## Selecting among crystals that contain selenium by minimum direct gap

A minimum direct gap of 1.66 eV, to within 0.05 eV, is sought among 12 crystals that contain selenium. Each candidate in turn is calculated with LDA in GPAW.

The table below gives the known mean atomic mass of each candidate.

| candidate | structure | mean atomic mass (u) |
|---|---|---|
| CuBiSeO | P4/nmm | 91.9 |
| Cs2Zn2Sb2SeS5 | Cm | 73.3 |
| HfSeS | P-3m1 | 96.5 |
| BeSe | P-3m1 | 44.0 |
| GaInSe2 | P-3m1 | 85.6 |
| Be2TeSe | P-4m2 | 56.1 |
| ZnIn2Se2S2 | Cmm2 | 73.9 |
| Cu2Se | Pn-3m | 68.7 |
| BiSeCl | Pnma | 107.8 |
| SnPbTeSe | P3m1 | 133.1 |
| HgPbTeSe | R3m | 153.6 |
| Ge2SnTe2Se | P3m1 | 99.7 |

In earlier results for crystals that contain selenium, a smaller minimum direct gap was mostly found where the mean atomic mass was higher. This relation, limited to crystals that contain selenium, is used to select candidates.

The first calculation, for Cs2Zn2Sb2SeS5, yields 0.96 eV.

Too low, so the search moves to a lower mean atomic mass. Be2TeSe, at 56.1 u, yields 1.68 eV.

Being within the tolerance, this crystal satisfies the search, and no further candidates are examined.